Which of 10 crystals of space group R-3 has a static permittivity of 7.0, within 0.6? The static permittivity is calculated with r2SCAN in the unnamed code, one candidate at a time. Previously calculated values of minimum direct gap are as follows.

| candidate | minimum direct gap (eV) |
|---|---|
| La2MgGeO6 | 5.004 |
| TiZnO3 | 3.506 |
| Al3InO6 | 4.699 |
| ZrZnO3 | 4.516 |
| HfZnO3 | 4.861 |
| HfCdO3 | 3.716 |
| LiAsO3 | 4.819 |
| Sr2ScBiO6 | 2.715 |
| CdTiO3 | 3.609 |
| HfZnF6 | 7.428 |

Earlier results for crystals of space group R-3 show that a larger minimum direct gap mostly comes with a lower static permittivity. This trend guides the choice of candidates.

The first candidate is HfCdO3, with a calculated static permittivity of 15.2. The result is too high. The next candidate, La2MgGeO6, has a larger minimum direct gap (5.004 eV) and gives 25.7. Contrary to expectation, La2MgGeO6 gave a result further from the target, so the minimum direct gap is not the sole determinant. The search proceeds. With the result too high, the search turns to a larger minimum direct gap. HfZnF6, with 7.428 eV, gives 7.0. This crystal therefore meets the criterion, and the search stops after three runs.